We looked for a crystal with an ionisation energy of 4.73 eV, within 0.03 eV, among 8 films that contain arsenic. Each candidate was calculated in turn with PBE in CP2K. The atomic positions and cells had been relaxed with LDA before the present calculations were made.

For each candidate, the band gap was available from previous calculations, as the table shows.

```
candidate,crystal structure,film,band gap (eV)
PdAs2(001),Pa-3,6.0 Å,0.155
Ga2AsP(11-20),R3m,3.9 Å,1.688
Ga3AsP2(11-20),P3m1,7.7 Å,1.092
GaInAsN(11-20),R3m,5.6 Å,0.317
Al2Ga3As2P3(11-20),R3m,7.8 Å,1.166
Ga2InAs3(100),Imm2,8.1 Å,1.013
Al2AsP(11-20),P3m1,7.8 Å,1.794
Al5SbAs3P(11-20),R3m,8.1 Å,0.924
```

The selection was guided by earlier results for films that contain arsenic, in which the ionisation energy was mostly higher where the band gap was larger.

The first crystal calculated was Ga2AsP(11-20). Its ionisation energy came out at 5.42 eV. Since the result was too high, the search moved to GaInAsN(11-20), a crystal with a smaller band gap of 0.317 eV. Its value was 4.94 eV. The result exceeded the target, and a candidate with a smaller band gap was chosen, PdAs2(001) at 0.155 eV. This gave 4.68 eV. After three runs, the search was brought to a close with no crystal found. The results gathered up to that point, read according to the guiding rule, placed the band gap of the sought crystal between 0.155 eV and 0.317 eV. No remaining candidate had a value in that interval, and the closest result had been 4.68 eV for PdAs2(001).